**What share of Ba replaced by Sr brings the density of Ba2ZrSnO6 (P4/mmm) to a target value**

At what share of Ba replaced by Sr does Ba2ZrSnO6 (P4/mmm) get a density of 5.78 g/cm³, within 0.04 g/cm³? Calculations with MACE-MPA-0 in MACE 0.3.16 answer that. Keep in mind that calculations could only be done for 0, 25, 50, 75 and 100 %.

A first run at 0 % yields 6.41 g/cm³. With the first run at the end of the range already too high, the search could only move one way. Running 25 % gave 6.20 g/cm³. Linearly, the last two runs point to about 75 %. I used 75 %, the nearest setting, and got 5.79 g/cm³. With that, the target is met within tolerance and no further runs are needed.